Among 14 crystals that contain arsenic, which one has an effective electron mass of 0.777 mₑ? The tolerance is 0.030 mₑ. Candidates are calculated one after another with PBE in VASP. Earlier calculations provide one band gap per candidate. The table lists these values.

\begin{tabular}{lr}
\hline
candidate & band gap (eV) \\
\hline
AlGa4Sb2AsP2 (Cm) & 0.3 \\
LiMnAsO4 (I-4) & 1.3 \\
In8AsP7 (Cm) & 0.3 \\
Al8GaInAs10 (Cm) & 1.2 \\
Ti4Co4SbAs3 (P-43m) & 1.2 \\
Al4Sb2AsP (R3m) & 0.4 \\
Al2Ga4As3P2N (C2) & 0.5 \\
Al5In2As6P (Cm) & 1.0 \\
Al3In3AsP5 (Pmm2) & 1.2 \\
CsBa2AsCl2 (P-6m2) & 1.1 \\
Al3In3As2P4 (Cm) & 1.2 \\
Li6AsPO8 (Pm) & 4.5 \\
Al2GaSb2As (Pm) & 0.4 \\
Ba3Zn3AsPTeO14 (P3) & 2.6 \\
\hline
\end{tabular}

Within crystals that contain arsenic, the band gaps and effective electron masses from earlier results mostly rise together. A larger band gap thus points to a larger effective electron mass. This guides which candidate is tried next.

We start with Al2Ga4As3P2N. The calculation gives 0.072 mₑ. The value is below the target. The next candidate needs a larger band gap. Al8GaInAs10 has 1.2 eV and gives 0.090 mₑ. The target is higher than this result. A candidate with a larger band gap is therefore chosen. LiMnAsO4, at 1.3 eV, gives 0.451 mₑ. The result falls short of the target. So we choose Ba3Zn3AsPTeO14, whose band gap is larger at 2.6 eV. Its result is 0.459 mₑ. This is too low. A crystal with a larger band gap is next: Li6AsPO8, with 4.5 eV. It gives 0.779 mₑ. This crystal meets the requirement. The search ends after five runs.